# Search over biaxial strain in the (0001) plane for a prescribed density in MgZnO2 (R-3m)

The aim is to find the biaxial strain in the (0001) plane at which the density of MgZnO2 (R-3m) equals 5.08 g/cm³ to within 0.02 g/cm³. Calculations were performed with PBEsol in GPAW 26.7.0. Within this data set, the setting takes the values 0, +1.5, +3 and +4.5 % only.

At 0 %, the first calculation yields 5.30 g/cm³. Because stretching a crystal usually lowers its density and the present value is too high, setting +3 % was taken next. It gave 5.09 g/cm³. With this result inside the tolerance, the search is complete. It required two runs.